Finding the biaxial strain in the (10-10) plane that gives Mg2Ge2N3Cl3 (R3) a target minimum direct gap

For Mg2Ge2N3Cl3 (R3), I need the biaxial strain in the (10-10) plane that brings the minimum direct gap to 1.68 eV, within 0.01 eV. The runs use PBEsol in GPAW. My choice is limited to 0, +1.2, +2.4 and +3.6 %.

At 0 % the result is 1.85 eV.

I started at one end of the available settings and the value was too high. Every remaining setting lies on one side. With +2.4 % the value is 1.68 eV. This result is within the tolerance, so no further runs are needed.